### A target minimum direct gap among crystals that contain aluminium

Here the search runs over 9 crystals that contain aluminium, seeking a minimum direct gap of 2.267 eV within 0.200 eV. We compute one candidate at a time, with HSE06@PBE in GPAW. Structural relaxation was carried out earlier with r2SCAN and not repeated for these calculations.

The candidates and their known mean atomic masses are as follows.

| candidate | mean atomic mass (u) |
|---|---|
| AlGa3P4 (P3m1) | 45.0 |
| ZnAlGaS4 (I-4) | 41.5 |
| AlF3 (R-3c) | 21.0 |
| Y3Al2BN6 (P3m1) | 34.6 |
| ZnAl2S4 (I-4) | 35.4 |
| AlGa3O6 (R3) | 33.2 |
| KAlSiO4 (P6_3) | 22.6 |
| Al2HgS4 (I-4) | 54.7 |
| Al4GaAs5 (Cm) | 55.2 |

In earlier results for crystals that contain aluminium, candidates with a higher mean atomic mass have mostly had a smaller minimum direct gap, which points the search in a useful direction. Our first choice is Al2HgS4. Its minimum direct gap is 3.219 eV. The value exceeds the target, so we turn to a crystal with a higher mean atomic mass. For Al4GaAs5, at 55.2 u, the result is 2.404 eV. This result is within the tolerance of the target value, so the search stops, having needed two runs.